Search among films that contain cadmium for a target ionisation energy

Which of 14 films that contain cadmium reaches an ionisation energy of 5.534 eV? A deviation of up to 0.100 eV is accepted. The candidates are calculated one after the other, using PBEsol in the unnamed plane-wave code. Known values of the mean nearest-neighbour distance from earlier calculations are listed for all candidates.

```
candidate,crystal structure,film,mean nearest-neighbour distance (Å)
NaCdSb(010),Pnma,11.8 Å,2.9459
ZnCdSeS(11-20),R3m,12.0 Å,2.3908
SrZnCdAs2(11-20),P3m1,8.6 Å,2.6441
Cd4As2S(11-20),P3m1,6.7 Å,2.5022
Zn2Cd2TeS3(11-20),P3m1,8.1 Å,2.3792
Zn2CdHg3Se3S3(10-10),P31m,18.5 Å,2.4183
Cd5Te3Se2(100),I-4m2,4.5 Å,2.6413
CdSO4(100),Pmn2_1,16.3 Å,1.6094
MgZn2Cd3O6(10-10),P31m,10.1 Å,1.9814
CdSnO3(11-20),R3c,11.1 Å,2.0627
Mg2ZnCd2S5(100),Imm2,4.0 Å,2.3491
Ga4CdBi4S(010),R3m,4.4 Å,2.5875
Zn2Cd2SeS3(11-20),R3m,8.0 Å,2.3639
RbCd4As3(11-20),R-3m,8.9 Å,2.7422
```

Guide for the search: earlier results for films that contain cadmium. In these, the ionisation energy is mostly lower where the mean nearest-neighbour distance is larger. The first candidate is RbCd4As3(11-20). Its ionisation energy comes out as 4.110 eV. The value lies below the target. So the next candidate should have a smaller mean nearest-neighbour distance. Mg2ZnCd2S5(100) is chosen, at 2.3491 Å. Its result is 6.146 eV. By a straight line through the last two points, the target needs a mean nearest-neighbour distance of about 2.4673 Å. Of the remaining crystals, Cd4As2S(11-20) is closest with 2.5022 Å. It yields 5.205 eV. A linear estimate from the last two results gives a mean nearest-neighbour distance of about 2.4487 Å. The closest remaining candidate is Zn2CdHg3Se3S3(10-10), with 2.4183 Å. Its result is 5.564 eV. This crystal is the one sought. The search ends after four runs.